# Share of Sc replaced by Ti required for a given lattice parameter a of ScAl3 (Cu3Au type)

The target is a lattice parameter a of 4.0882 Å for ScAl3 (Cu3Au type), to within 0.0020 Å. The setting varied is share of Sc replaced by Ti, and each run uses PET-OMat-S in UPET. Calculations are available only at the following settings: 0, 6.25, 12.5 and 25 %.

At 0 %, the starting point, the result is 4.1050 Å.

Too high a value at the very first setting, which lies at one end of the range, leaves settings on one side only. Of these, 6.25 % is tried next and gives 4.0964 Å.

Drawing a straight line through the two latest results puts the target near 12.2 %. At 12.5 %, the nearest setting, the result is 4.0878 Å.

The search is complete after three runs, since the result lies within the tolerance.